Among 14 crystals with the zinc-blende structure, a crystal with a minimum direct gap of 2.59 eV ± 0.10 eV is sought. Candidates are calculated one by one with PBE in VASP.

The formation energy of each candidate, known from earlier calculations, is listed below.

| candidate | formation energy (eV/atom) |
|---|---|
| CuCl | −0.409 |
| ZrC | −0.310 |
| RuSi | 0.290 |
| BP | −0.425 |
| MgSe | −1.255 |
| LaAs | −1.087 |
| AgI | −0.372 |
| GaP | −0.423 |
| TiC | −0.216 |
| SiC | −0.272 |
| AlN | −1.392 |
| CdSe | −0.623 |
| RuGe | 0.538 |
| AlP | −0.631 |

Among crystals with the zinc-blende structure, a higher formation energy mostly goes with a smaller minimum direct gap, according to earlier results. The choice of the next candidate follows this trend. Run 1: ZrC, minimum direct gap 0.53 eV. The result is too low. LaAs, with a lower formation energy of −1.087 eV/atom, follows and gives 1.44 eV. The value is below the target. The next candidate, AlN, has a lower formation energy (−1.392 eV/atom) and gives 4.00 eV. A straight line through the last two results puts the target at a formation energy of about −1.224 eV/atom. Of the remaining candidates, MgSe comes nearest (−1.255 eV/atom). It gives 2.54 eV. With a deviation from 2.59 eV inside the tolerance, this crystal is the one sought.